The band gap of crystals of space group Pm and the closest match to a target

Of 10 crystals of space group Pm, one is sought whose band gap comes to 3.262 eV, within 0.100 eV. Each candidate is calculated in turn with HSE06 in VASP. The crystal structures were relaxed with PBE beforehand. The table lists the known mean atomic mass of every candidate.

| candidate | mean atomic mass (u) |
|---|---|
| Al4AsP3 | 34.47 |
| Y3AlGa3InN8 | 45.61 |
| ScGa2InN4 | 44.41 |
| Li4MnFe3As4O16 | 28.78 |
| LiSbSeS | 59.93 |
| LaYSc2O6 | 41.37 |
| ScGa2BN4 | 31.41 |
| TiIr2WO8 | 62.01 |
| Cd5HgTe2SeS3 | 99.42 |
| BiSb3Te4Se2 | 124.26 |

Earlier results for crystals of space group Pm show that those with a higher mean atomic mass mostly have a smaller band gap. This guides the choice among the candidates.

1. Starting with LaYSc2O6, the result is 4.725 eV.
2. The value is too high. With a higher mean atomic mass of 62.01 u, TiIr2WO8 is next and gives 0.000 eV.
3. Drawing a straight line through the last two results gives a mean atomic mass of about 47.76 u. Y3AlGa3InN8, with 45.61 u, lies nearest and yields 2.205 eV.
4. The result is too low. A crystal with a lower mean atomic mass follows, ScGa2InN4 at 44.41 u, and gives 2.561 eV.

The search ends without a match. From the results so far and the rule that guided the search, the wanted crystal should have a mean atomic mass between 41.37 u and 44.41 u, yet no untried candidate falls in that range. The closest result was 2.561 eV, for ScGa2InN4.